Search over share of K replaced by Na for CsK3 (P4/mmm). Target formation energy: 0.036 eV/atom within 0.002 eV/atom. Each run is a PBE+D3(BJ) calculation in CP2K. Calculations can be done for 0, 33.3, 66.7 and 100 % and for no other settings.

Starting point: 0 %. Result: 0.010 eV/atom.

Run one was at an extreme setting. The value was below the target. Only one direction is left to search. 66.7 % was tried next. Result: 0.037 eV/atom. The value is within the tolerance. The target was 0.036 eV/atom. Runs made: two runs.